## Elastic constant C12 of crystals that contain hydrogen: search for a target value

Among 11 crystals that contain hydrogen, one with an elastic constant C12 of 81 GPa, within 3 GPa, was sought. Each candidate was calculated in turn with SevenNet-l3i5+D3(BJ) in SevenNet.

The candidates, with their mean nearest-neighbour distance from earlier calculations, were as follows.

| candidate | mean nearest-neighbour distance (Å) |
|---|---|
| CeCuSiH (P-3m1) | 2.115 |
| Na2InH4O4F (P4/nmm) | 1.366 |
| HO (P4_12_12) | 1.007 |
| RbInH8N4 (P4/n) | 1.240 |
| RbGaH8N4 (P4/n) | 1.224 |
| LaH2F (P6/mmm) | 2.331 |
| Li3AgH4 (R-3m) | 2.031 |
| KCdHCO3 (P-6m2) | 1.665 |
| Na2InH4IO4 (P4/nmm) | 1.445 |
| HS (P4_12_12) | 1.365 |
| BaGaBH2O3 (P6_3/m) | 1.667 |

For crystals that contain hydrogen, a larger mean nearest-neighbour distance had mostly gone with a higher elastic constant C12 in earlier results, and this was used to decide which candidate to try.

The calculation for Na2InH4O4F, taken first, gave 32 GPa.

This was too low, so a crystal with a larger mean nearest-neighbour distance came next: Li3AgH4, whose mean nearest-neighbour distance was 2.031 Å. It gave 80 GPa.

The crystal sought had been found, after two runs.